**Finding the strain along [100] under uniaxial stress that gives MnFeCo2Ni4 (Pmm2) the wanted transverse strain**

The aim is to find the strain along [100] under uniaxial stress at which MnFeCo2Ni4 (Pmm2) has a transverse strain of 0.55 %, to within 0.07 %. Each run uses MACE-MPA-0 in MACE. No setting other than -2, -1, +1 and +2 % is available for a run.

At +2 %, the starting point, the result is -0.64 %.

The value so far is too low. Since a crystal that is stretched in one direction usually shrinks across it, the next setting is -1 %. It gives 0.34 %.

A straight line through the last two runs reaches the target at about -1.6 %. The nearest available setting is -2 %, which gives 0.71 %.

The search ends without a match. Settings -2 % and -1 % are neighbours, and their results bracket the target of 0.55 %. Neither is within the tolerance. The nearest result is 0.71 %, from -2 %. Linear interpolation places the target at about -1.6 %.